We search 13 crystals of space group Pm-3m that contain oxygen for a maximum zone-centre phonon frequency without LO shift of 823 cm⁻¹, within 10 cm⁻¹, with one MACE-MPA-0 calculation in MACE 0.3.16 per candidate. From earlier calculations, the candidates have the following volumes per atom.

```
candidate    volume per atom (Å³)
Sr7CaZr8O24                  14.7
Eu3CdO4                      15.8
Sc3AlO                       17.0
Sc3InO                       18.0
SnPb3O                       26.1
Eu3CoO4                      14.9
Ca3SnO                       23.1
BaCa3O                       30.1
Y3AlO                        21.6
Ca3PbO                       23.6
Li8Se3O                      15.6
Hf4O                         18.0
Ca3GeO                       21.9
```

For crystals of space group Pm-3m that contain oxygen, earlier results indicate that the maximum zone-centre phonon frequency without LO shift is mostly lower where the volume per atom is larger. This guides the choice.

The search begins with Eu3CoO4, with a maximum zone-centre phonon frequency without LO shift of 309 cm⁻¹. The value falls short of the target, so Sr7CaZr8O24, with a smaller volume per atom of 14.7 Å³, comes next and gives 816 cm⁻¹. The search therefore ends here, with this crystal as the one sought.